For Zr3Ti3In2C2 (P-4m2), the question is which biaxial strain in the (001) plane yields a volume per atom of 17.47 Å³ within 0.03 Å³. Calculations with PBE, carried out in GPAW 26.7.0, provide the answer. It should be kept in mind that the calculations were restricted to 0, +0.75, +1.5 and +2.25 %.

We begin at 0 %, where the calculation yields 17.25 Å³. The current value is too low, and the physics offers a clear guide here: stretching a crystal usually gives it more volume. Following this, the search turns to +1.5 %, where the value is 17.64 Å³. The last two runs, joined by a straight line, point to roughly +0.85 %. At +0.75 %, the closest setting available, the value is 17.45 Å³. The target is reached at +0.75 %, where the value is 17.45 Å³.